# A target formation energy among crystals that contain chlorine

The question is which of 12 crystals that contain chlorine has a formation energy of -0.7727 eV/atom, within 0.0600 eV/atom. The formation energy is calculated with r2SCAN+D3(BJ) in the unnamed plane-wave code, one candidate at a time.

Earlier calculations give the mean nearest-neighbour distance for every candidate. They are listed here.

| candidate | structure | mean nearest-neighbour distance (Å) |
|---|---|---|
| HC4NCl | P-1 | 1.32 |
| Y2Bi2PCl | P3m1 | 2.92 |
| TaWAs2Cl2 | P-6m2 | 2.62 |
| PbH9C3Cl | P2_1/m | 1.28 |
| Cu2GeCl6 | R-3 | 2.23 |
| H5SeC9ClO | P-1 | 1.27 |
| Zr2TiSnN4Cl4 | Fmm2 | 2.20 |
| P2H2C9S2Cl2 | P-1 | 1.44 |
| Ag4Br3Cl | P-43m | 2.62 |
| C5Cl4 | P2_1/c | 1.54 |
| CdCl2 | CdI2 type | 2.64 |
| ScTaSb2Cl2 | P2/m | 2.63 |

For crystals that contain chlorine, earlier data link mean nearest-neighbour distance and formation energy in opposite directions. A larger mean nearest-neighbour distance mostly comes with a lower formation energy. The search follows this link.

For H5SeC9ClO, the first candidate, the formation energy is -0.1271 eV/atom. The value is too high. The next crystal, Cu2GeCl6, has a larger mean nearest-neighbour distance of 2.23 Å. The result is -0.8096 eV/atom. This crystal reaches -0.7727 eV/atom within the tolerance. The search stops here.